# Finding the biaxial strain in the (001) plane that gives a target volume per atom for ZrHfO4 (Cmmm)

The aim is the biaxial strain in the (001) plane at which ZrHfO4 (Cmmm) has a volume per atom of 13.20 Å³ (tolerance 0.01 Å³). Runs were done with SevenNet-l3i5 in SevenNet. Only 0, +0.5, +1 and +1.5 % can be run, and nothing in between.

At +1.5 % the result is 13.30 Å³. The last value is too high, and stretching a crystal usually gives it more volume. The next setting is therefore +0.5 %, with a result of 13.12 Å³. A straight-line estimate through the last two runs gives about +0.94 %. Running the nearest setting, +1 %, yields 13.21 Å³. This meets the target within the tolerance. Total: three runs.

The table below lists every run from this procedure in the order it was carried out.

| strain (%) | volume per atom (Å³) |
|---|---|
| 1.5 | 13.30 |
| 0.5 | 13.12 |
| 1 | 13.21 |